This section shows how to search a set of 11 crystals that contain phosphorus for a minimum optical phonon frequency of 209.2 cm⁻¹, within 10.0 cm⁻¹. The minimum optical phonon frequency of each candidate is calculated in turn with PET-OMat-S in UPET 0.3.1.

Earlier calculations have already given the bulk modulus of every candidate. These values are collected in the following table.

```
candidate     structure  bulk modulus (GPa)
Al5InP6            P3m1               76.72
Al2PN              R-3m              146.84
B4PN3             P-43m              281.01
Ga7As5P2            R3m               63.50
NbFeP      half-Heusler              193.79
AlIn5P2N4            Cm               93.65
Ca6AsPN2         P4/mmm               61.88
FeMoBiP              Pm               98.40
Fe2Ni2AsP          R-3m              171.70
Al4As3P            Amm2               70.60
AlIn4P2N3           R3m               87.56
```

Earlier results for crystals that contain phosphorus show that those with a higher bulk modulus mostly have a higher minimum optical phonon frequency. We use this trend to guide our choice. A first calculation is made for Ca6AsPN2. The result is 78.8 cm⁻¹. Because this is too low, the next run is for Al2PN, a crystal with a higher bulk modulus (146.84 GPa). It yields 207.3 cm⁻¹. With this result we have found the crystal we were looking for, and no further candidates need to be examined.